Which of the crystals of space group C2/m has the wanted band gap

Which crystal, of 11 crystals of space group C2/m, reaches a band gap of 0.43 eV, within 0.10 eV? Candidates are calculated singly with PBEsol in GPAW. Atomic positions and cells were first relaxed with LDA. The mean atomic mass of each candidate is already known:

| candidate | mean atomic mass (u) |
|---|---|
| MnCoNi2 | 58 |
| TiIr3O8 | 63 |
| Ti2FeS4 | 40 |
| Ba4TiSnO8 | 60 |
| Y6ScInN8 | 50 |
| SiGe3 | 61 |
| Ti3SnO8 | 33 |
| Li3Zn2SbO6 | 31 |
| Ni2PdPtO4 | 60 |
| WMo3N2 | 83 |
| MgSiO3 | 20 |

The choice is guided by earlier results for crystals of space group C2/m: where the mean atomic mass is higher, the band gap is mostly smaller.

1. First: Li3Zn2SbO6. Result: 2.67 eV.
2. Above the target. MnCoNi2 has a higher mean atomic mass, 58 u, and gives 0.00 eV.
3. The last two results, joined by a straight line, reach the target at a mean atomic mass of about 54 u. Of those left, Y6ScInN8 (50 u) is closest. It gives 0.43 eV.

A match. Search finished after three runs.